We search 9 crystals of the CsCl type for a net spin moment per atom of 0.997 μB, within 0.080 μB, running HSE06 in the unnamed plane-wave code for one candidate at a time.

The table below lists the density of states near the Fermi level for each candidate, taken from earlier calculations.

```json
[
  {"candidate": "FeCo", "DOS within 0.2 eV of the Fermi level (states/eV per atom)": 0.141},
  {"candidate": "VRh", "DOS within 0.2 eV of the Fermi level (states/eV per atom)": 0.529},
  {"candidate": "MnCo", "DOS within 0.2 eV of the Fermi level (states/eV per atom)": 0.824},
  {"candidate": "VPt", "DOS within 0.2 eV of the Fermi level (states/eV per atom)": 0.772},
  {"candidate": "ZrCo", "DOS within 0.2 eV of the Fermi level (states/eV per atom)": 0.352},
  {"candidate": "CoNi", "DOS within 0.2 eV of the Fermi level (states/eV per atom)": 0.637},
  {"candidate": "VCo", "DOS within 0.2 eV of the Fermi level (states/eV per atom)": 0.231},
  {"candidate": "CoSi", "DOS within 0.2 eV of the Fermi level (states/eV per atom)": 0.099},
  {"candidate": "CoMo", "DOS within 0.2 eV of the Fermi level (states/eV per atom)": 0.559}
]
```

Earlier results for crystals of the CsCl type show that those with a higher density of states near the Fermi level mostly have a larger net spin moment per atom. We use this to guide the choice.

For CoSi, the first crystal calculated, the net spin moment per atom is 0.480 μB.

That's too low, so next is a crystal with a higher density of states near the Fermi level: VCo, at 0.231 states/eV per atom. It gives 1.008 μB.

The result is close enough to 0.997 μB, so we have found the crystal we were after.